The task: find the pressure at which SiO2 (rutile) has a basal-plane thermal expansion coefficient at 300 K of 3.21 ×10⁻⁶/K, give or take 0.10 ×10⁻⁶/K. Calculations with PBEsol, run in Quantum ESPRESSO, will answer it. For this question, the allowed settings are 0, 4, 8 and 16 GPa. A run at any other setting is not possible.

As a first run, we take 0 GPa. This gives 5.43 ×10⁻⁶/K. With the first run at the end of the range and its value too high, the settings on one side are all that is left. The run with 4 GPa gives 4.67 ×10⁻⁶/K. From the last two runs, a linear estimate puts the target at roughly 11.7 GPa. We take 8 GPa, the nearest available setting, and obtain 4.07 ×10⁻⁶/K. Next, we draw a straight line through the last two points. It meets the target near 13.7 GPa, so we run at 16 GPa, the closest setting, and get 3.21 ×10⁻⁶/K. This result is close enough to the target of 3.21 ×10⁻⁶/K, and the search stops here after four runs.